### Finding the biaxial strain in the (111) plane at which CuI (zinc blende) reaches a set density

Goal: a density of 5.755 g/cm³ for CuI (zinc blende), within 0.010 g/cm³, by adjusting the biaxial strain in the (111) plane. All runs use PET-MAD-S 1.6 in UPET. Calculations can be run at -2, -1, 0, +1 and +2 %, but not at values in between or beyond these.

The run at 0 % comes first and gives 5.825 g/cm³. At this point the result was too high. It is known that stretching a crystal usually lowers its density, so the next run used +2 % and gave 5.683 g/cm³. Drawing a straight line through the last two points, I expect the target at about +1.0 %. The run at +1 %, the nearest setting, gives 5.754 g/cm³. With that, the target is met and no further runs are needed.